Finding the biaxial strain in the (100) plane at which Al2AsPO8 (P222) has a given volume per atom

Exercise: at which biaxial strain in the (100) plane does the volume per atom of Al2AsPO8 (P222) reach 13.853 Å³, within 0.040 Å³? We answer this with calculations using SevenNet-0+D3(BJ) in SevenNet 0.13.0. A calculation is possible at -2.4, -1.6, -0.8 and 0 %, but at no other setting.

At 0 %, the first calculation gives 14.385 Å³. The value so far is too high. We know that stretching a crystal usually gives it more volume. So the next setting is −1.6 %, on the side this points to. It gives 13.948 Å³. We moved in the right direction but fell short. We go on to −2.4 %. The result is 13.734 Å³. Compare the neighbouring settings −2.4 % and −1.6 %. One result lies above 13.853 Å³ and one below. Neither is within the tolerance, so no setting fits. The nearer result belongs to −1.6 %: 13.948 Å³. A straight line between them meets the target at about −1.96 %.